Here the question is which crystal among 12 crystals that contain arsenic reaches an effective hole mass of 0.246 mₑ, within 0.010 mₑ. We calculate the effective hole mass candidate by candidate with r2SCAN in VASP. All calculations start from structures that were relaxed with PBEsol in a previous step. Earlier calculations already give the band gap for each candidate, as listed in the following table.

| candidate | band gap (eV) |
|---|---|
| Al6Sb5As (Pm) | 1.081 |
| AlGa2Sb2As (P3m1) | 0.635 |
| Al2AsP (Cm) | 1.785 |
| Al5Ga2InAs6P2 (Pm) | 1.608 |
| Al3In4As4P3 (R3m) | 0.984 |
| Au3AsS3 (R3c) | 1.518 |
| Al5SbAs2P2 (P1) | 1.574 |
| Ga4InAsP4 (R3m) | 1.273 |
| Al4GaAs5 (I-4) | 1.809 |
| Al2GaSb2As (Cm) | 1.096 |
| AlGaInAs3 (Imm2) | 0.988 |
| Ga3SbAsP (Imm2) | 0.691 |

Among crystals that contain arsenic, earlier results show that the effective hole mass is mostly larger when the band gap is larger, which gives us a sensible order in which to test the candidates.

We start with Al3In4As4P3, whose effective hole mass comes out as 0.227 mₑ. That falls short of the target, so we move to Al6Sb5As, which has a larger band gap of 1.081 eV. The calculation gives 0.211 mₑ. The rule of thumb fails for Al6Sb5As, whose result lies further from the target than before. The band gap alone does not settle the matter, and we carry on. Since we are below the target, the next candidate should have a larger band gap. We choose Al2GaSb2As, whose band gap is 1.096 eV, and get 0.183 mₑ. The result for Al2GaSb2As moved away from the target, against the rule of thumb, so the band gap is not all that counts. We continue the search. Because the value is below the target, we look for a larger band gap and take Ga4InAsP4 (1.273 eV). Its result is 0.241 mₑ. This crystal is therefore the one we were looking for, and the search ends here.